## Which of the crystals that contain molybdenum has the wanted elastic constant C44

The question is which of 12 crystals that contain molybdenum has an elastic constant C44 of 116 GPa, within 6 GPa. I calculate the elastic constant C44 with PET-OMAD-S in UPET 0.3.1, one candidate at a time. The volume per atom of each candidate is known from earlier calculations and appears in the table below.

```
candidate           volume per atom (Å³)
Hf3MoN4 (P-6m2)                    10.92
WMo3N4 (P-6m2)                      9.88
Ti2MoCN2 (I4/mmm)                   9.65
TaMoC2 (P-3m1)                     10.78
Ta3VMoC5 (R3m)                     10.36
WMo5N6 (P-3m1)                      9.81
AlRh2Mo (P4/mmm)                   13.69
WMoO6 (P4/mmm)                     13.71
AgMo3 (Cu3Au type)                 15.37
HfMoAsC (P3m1)                     14.08
Pt5Mo (P-62m)                      14.92
NbIr6Mo (P-6m2)                    14.39
```

I let earlier results for crystals that contain molybdenum guide the choice. In those, the elastic constant C44 is mostly lower where the volume per atom is larger. First comes TaMoC2. Its elastic constant C44 is 224 GPa. That is too high, so I take a crystal with a larger volume per atom next: HfMoAsC, whose volume per atom is 14.08 Å³. It gives 116 GPa. This lies within the tolerance, so the search ends with this crystal after two runs.